The question is which of 10 crystals that contain tungsten has a formation energy of -0.48 eV/atom, within 0.08 eV/atom. I calculated candidates one at a time using r2SCAN+rVV10 in VASP 6.6.1.

For each candidate, the mean nearest-neighbour distance from earlier calculations is as follows.

```
candidate	mean nearest-neighbour distance (Å)
W3MoS8 (P-6m2)	2.4075
TiWC (R3m)	2.1041
ReWTe4 (P-3m1)	2.7128
W2MoO6 (P3m1)	2.0379
WTeS (P-6m2)	2.5738
WMoO6 (Pm)	1.7763
W3MoSe8 (P-6m2)	2.5335
TiNbW2Se8 (Pmm2)	2.5418
W3MoO8 (P-6m2)	2.0390
NbW3Te8 (Pmm2)	2.7335
```

For crystals that contain tungsten, earlier results point to a pattern: a larger mean nearest-neighbour distance usually comes with a higher formation energy. That is what I went by here.

The search starts at ReWTe4, whose formation energy is 0.04 eV/atom. That is too high, so next is a crystal with a smaller mean nearest-neighbour distance: W3MoSe8, with 2.5335 Å. It gives -0.64 eV/atom. A straight line through the last two results puts the target at a mean nearest-neighbour distance of about 2.5757 Å. The nearest candidate left is WTeS (2.5738 Å), and it gives -0.43 eV/atom. That is close enough to -0.48 eV/atom, so the search ends with this crystal.